### Finding the strain along [1-100] under uniaxial stress that gives Ga3Sb2As (P3m1) a chosen mean nearest-neighbour distance

This search looks for the strain along [1-100] under uniaxial stress that gives Ga3Sb2As (P3m1) a mean nearest-neighbour distance of 2.553 Å ± 0.001 Å. The runs are made with PBEsol in VASP. Runs are possible only at 0, +1.2, +2.4 and +3.6 %.

The search starts at 0 %. The result is 2.547 Å. So far the value is too low. It is known that stretching a crystal usually moves its atoms apart. This points to +2.4 % as the next setting. The result is 2.553 Å. This is within the tolerance of the target. The search ends with two runs in total.